Finding a crystal with a chosen refractive index among crystals of four elements

This search covers 14 crystals of four elements. The goal is a refractive index of 2.429, within 0.020. Candidates are calculated one at a time with r2SCAN+D3(BJ) in the unnamed plane-wave code. Before these calculations, all structures were relaxed with r2SCAN.

Earlier calculations give the band gap of every candidate. These values are listed below.

```
candidate         band gap (eV)
Sc2NbSbO8 (Cm)              3.8
Ca2AuBrO2 (R-3m)            3.3
Y2ScAu3O6 (C2/m)            2.8
NbAl2SbO8 (Cm)              3.8
Mg2GeSnO6 (R3)              4.0
LiGaSiSe4 (I-4)             3.1
LaYAl2O6 (Imm2)             4.7
SiGe3N4O2 (P1)              3.9
La4C4S3O (Cm)               2.3
Mg2Cd2Te3S (Cm)             1.7
Y2ScCu3O6 (C2/m)            2.7
Y2ScAg3O6 (C2/m)            2.7
SiGe2SnO8 (C2)              3.7
TaNbBi2O8 (P2)              2.7
```

Earlier data on crystals of four elements help here. In these, the refractive index is mostly lower where the band gap is larger. This tells us which candidate to try.

1. The first candidate is LaYAl2O6. Its refractive index comes out as 2.037.
2. The last result is too low. We therefore try Ca2AuBrO2, whose band gap of 3.3 eV is smaller. This gives 2.007.
3. Against the rule of thumb, Ca2AuBrO2 moved the result away from the target. So the band gap does not explain everything. The search continues. We are below the target. Next is Mg2Cd2Te3S, with a smaller band gap of 1.7 eV. Its result is 2.416.

The tolerance is met. We have found the crystal we were looking for.